To find the strain along [100] under uniaxial stress at which SiGeO4 (Cmmm) has a minimum direct gap of 5.397 eV within 0.010 eV, runs at several settings are calculated with G0W0@PBE in VASP. The crystal structures had been relaxed with PBEsol before these calculations. Calculations are available only at -2, -1, 0, +1 and +2 %.

At +1 %, the first calculation gives 5.469 eV. The value is too high, and a single run does not tell which direction to take, so a second run follows at 0 %, giving 5.544 eV. The last two runs, joined by a straight line, point to about +2.0 %. The nearest setting on offer is +2 %. It gives 5.395 eV. The target is reached within the tolerance, and the search finishes here.